## Searching crystals that contain nitrogen for a given elastic constant C13

Which of 12 crystals that contain nitrogen has an elastic constant C13 of 177.2 GPa, within 6.0 GPa? Candidates are calculated one by one with PET-OMAD-S in UPET 0.3.1. Below, the formation energy of each candidate, taken from earlier calculations.

| candidate | structure | formation energy (eV/atom) |
|---|---|---|
| Ta3VC2N2 | P3m1 | −0.82 |
| Al2PN | P-4m2 | −0.76 |
| TlCN2 | P6_3/mmc | 0.36 |
| Y2ScGaN4 | R-3m | −1.44 |
| B7PN6 | I-4m2 | −1.04 |
| CaMg2SbN | P4/mmm | −0.84 |
| ZnGeN2 | R3m | −0.16 |
| MgSnN2 | P3m1 | −0.35 |
| Zr2VCN2 | P3m1 | −1.39 |
| Ga2In3Sb4N | R3m | 0.08 |
| ScAlGa4N6 | P3m1 | −0.91 |
| TaWCN | P31m | −0.68 |

Among crystals that contain nitrogen, those with a higher formation energy mostly have a lower elastic constant C13, according to earlier results. The choice follows that. Starting with Ta3VC2N2 gives 167.5 GPa. Below target, so ScAlGa4N6 is chosen for its lower formation energy of −0.91 eV/atom. It yields 98.0 GPa. Formation energy pointed one way, but the result for ScAlGa4N6 went the other. The rule of thumb has limits. To bring the value up, the next candidate has a lower formation energy: Zr2VCN2 (−1.39 eV/atom). It returns 175.8 GPa. With this result, the crystal sought is identified.